Screening crystals of space group Cm that contain phosphorus by their Debye temperature

Our task is to find a crystal. It should have a Debye temperature of 285 K, within 20 K. The candidates are 15 crystals of space group Cm that contain phosphorus, and we calculate them one by one with PET-OMat-S in UPET 0.3.1.

The next table shows one known value per candidate. It is the volume per atom, taken from earlier calculations.

| candidate | volume per atom (Å³) |
|---|---|
| Cs4Sb3AsP2 | 45.845 |
| B5P4N | 10.498 |
| Ba4Zn2Bi2AsP | 34.699 |
| Al5GaAs4P2 | 22.627 |
| Ga5As2P3 | 21.975 |
| Al4SbAsP2 | 23.590 |
| In4SbAsP2 | 29.644 |
| Al2Ga3Sb2As2P | 25.461 |
| GaB4P5 | 13.248 |
| Ga4SbAsP2 | 23.682 |
| Y2AlGaP4 | 25.820 |
| AlGaIn3As4P | 26.429 |
| In4SbAs2P | 30.474 |
| TaNb3AsP3 | 16.527 |
| Al2In3As4P | 26.324 |

Earlier results for crystals of space group Cm that contain phosphorus show a trend. Those with a larger volume per atom mostly have a lower Debye temperature. We use this to guide our choice.

1. The search starts at TaNb3AsP3. There the Debye temperature is 468 K.
2. This result is too high. So we pick a crystal with a larger volume per atom. We choose Al4SbAsP2, whose volume per atom is 23.590 Å³. It gives 401 K.
3. By a straight line through the last two points, the target lies near 35.818 Å³ in volume per atom. Ba4Zn2Bi2AsP (34.699 Å³) is nearest and gives 165 K.
4. A straight line through the last two results puts the target at a volume per atom of about 29.050 Å³. Of the remaining candidates, In4SbAsP2 comes nearest (29.644 Å³), and it gives 239 K.
5. A linear estimate from the last two results places the target near a volume per atom of 26.502 Å³. The closest remaining candidate is AlGaIn3As4P, at 26.429 Å³, giving 279 K.

So this crystal matches the target of 285 K. We can stop the search now.